### The biaxial strain in the (001) plane required for a given minimum direct gap of SiGeSn2O8 (Immm)

For SiGeSn2O8 (Immm), the biaxial strain in the (001) plane is sought at which the minimum direct gap equals 3.428 eV, within 0.060 eV. Calculations with PBE0@PBE, carried out in GPAW, provide the answer. All structures used here were first relaxed with PBE. The available settings are restricted to 0, +1, +2 and +3 %, and no intermediate values can be computed.

Starting at 0 %, one obtains 3.610 eV. A value that is too high at the extreme setting used first confines the search to one side. Accordingly, the next run is made at +1 % and gives 3.325 eV. Although the target of 3.428 eV is enclosed by the results for 0 % and +1 %, two neighbouring settings, both miss the tolerance. The best available setting is therefore +1 %, with 3.325 eV. By linear interpolation, the target would be reached at about +0.6 %.